We look for the biaxial strain in the (010) plane at which the volume per atom of Zr3HfO8 (Amm2) equals 11.28 Å³, allowing a tolerance of 0.01 Å³. The answer comes from calculations with r2SCAN in VASP 6.6.1. The data set covers the settings -1, -0.5, 0, +0.5 and +1 % and no others.

At 0 %, the starting point, the result is 11.21 Å³.

Because stretching a crystal usually gives it more volume, a result that is too low tells us which side to search on. The next run uses +0.5 % and gives 11.28 Å³. This is close enough to 11.28 Å³ to stop, after two runs in total.